### Searching crystals of the NiAs type for a target minimum optical phonon frequency

Using SIESTA at the LDA level, we looked for a crystal among 11 crystals of the NiAs type whose minimum optical phonon frequency is 104.2 cm⁻¹, within 5.0 cm⁻¹, one calculation at a time. The mean nearest-neighbour distance of each candidate is already known from earlier calculations:

| candidate | mean nearest-neighbour distance (Å) |
|---|---|
| NiS | 2.32 |
| CuS | 2.41 |
| NbN | 2.19 |
| TaN | 2.18 |
| PtSn | 2.72 |
| PdS | 2.49 |
| PtSb | 2.74 |
| TiAs | 2.57 |
| SiC | 2.02 |
| PtGe | 2.57 |
| MgS | 2.58 |

Going by earlier results for crystals of the NiAs type, candidates with a larger mean nearest-neighbour distance should mostly have a lower minimum optical phonon frequency, so the choice is made on that basis.

The first candidate is TaN, with a minimum optical phonon frequency of 126.1 cm⁻¹. That is too high, so next is a crystal with a larger mean nearest-neighbour distance: NiS, at 2.32 Å. It gives 101.5 cm⁻¹. That identifies the crystal sought, and no further candidates are needed.